For Cs6CuAuO2 (P-6m2), what biaxial strain in the (0001) plane gives a density of 4.98 g/cm³ within 0.01 g/cm³? Calculations with PBEsol, done in Quantum ESPRESSO 7.5, will tell us. Only a fixed set of settings is available for the runs, namely -1, -0.5, 0, +0.5 and +1 %.

At 0 %, the starting point, the calculation yields 5.02 g/cm³. The result so far is too high. Since stretching a crystal usually lowers its density, the next setting should lie on the side that corrects this, so we ran +1 %, which gave 4.93 g/cm³. Drawing a straight line through the last two results, we expect the target near +0.44 %. We take the closest setting we can, +0.5 %, and get 4.98 g/cm³. That is close enough to the target of 4.98 g/cm³, and no further runs were needed. In total the search took three runs.